### Matching a wanted band gap within crystals that contain silicon

Which of 12 crystals that contain silicon has a band gap of 6.463 eV, within 0.300 eV? The band gap is calculated for one candidate at a time with HSEsol in VASP. Before these calculations, the structures had been relaxed with a different method, PBEsol. The search is guided by the mean atomic mass, which is known for each candidate and listed here.

```json
[
  {"candidate": "Si2GeO6", "structure": "C222", "mean atomic mass (u)": 24.98},
  {"candidate": "Mg2SiS4", "structure": "spinel", "mean atomic mass (u)": 29.28},
  {"candidate": "Li4Ti2SiGeO10", "structure": "P-4m2", "mean atomic mass (u)": 21.34},
  {"candidate": "Si3Ge4Sn", "structure": "P-4m2", "mean atomic mass (u)": 61.69},
  {"candidate": "ZrBeSi", "structure": "P6_3/mmc", "mean atomic mass (u)": 42.77},
  {"candidate": "Ca3SiO", "structure": "Imma", "mean atomic mass (u)": 32.86},
  {"candidate": "Si3GeC4", "structure": "Cm", "mean atomic mass (u)": 25.62},
  {"candidate": "LiSiBO4", "structure": "I-4", "mean atomic mass (u)": 15.69},
  {"candidate": "SiO2", "structure": "P3_221", "mean atomic mass (u)": 20.03},
  {"candidate": "TiSi3C4", "structure": "P-4m2", "mean atomic mass (u)": 22.52},
  {"candidate": "Mg2SiO4", "structure": "spinel", "mean atomic mass (u)": 20.10},
  {"candidate": "ZrHf2SiO8", "structure": "I-4m2", "mean atomic mass (u)": 50.36}
]
```

Among crystals that contain silicon, a higher mean atomic mass has mostly gone with a smaller band gap in earlier results. This trend guides the choice of candidates.

1. For the first candidate, Si3GeC4, the calculation gives 3.097 eV.
2. The result is below the target. The search therefore moves to a crystal with a lower mean atomic mass, LiSiBO4 (15.69 u), which gives 8.379 eV.
3. By a straight line through the two latest results, the target lies near a mean atomic mass of 19.29 u. So next is SiO2, at 20.03 u: 7.595 eV.
4. From the last two points, a straight line predicts a mean atomic mass of roughly 26.30 u. The nearest remaining crystal is Si2GeO6, with 24.98 u. It yields 6.498 eV.

With this result inside the tolerance, the crystal is identified, and the workflow stops after four runs.